For ZnPd (P4/mmm), the strain along [001] under uniaxial stress is sought at which the Fermi velocity equals 11.36 ×10⁵ m/s within a tolerance of 0.02 ×10⁵ m/s. The Fermi velocity is calculated with PBEsol using GPAW. Calculations are available only at -1.6, -0.8, 0, +0.8 and +1.6 %.

The search begins at -1.6 %, where the result is 11.17 ×10⁵ m/s. A value that is too low at the very edge of the range leaves only one direction open. Accordingly, -0.8 % is tried next, with a result of 11.37 ×10⁵ m/s.

This is within the tolerance of the target, and the search ends here. Interpolated between the calculated points, exactly 11.36 ×10⁵ m/s would be attained at about -0.840 %.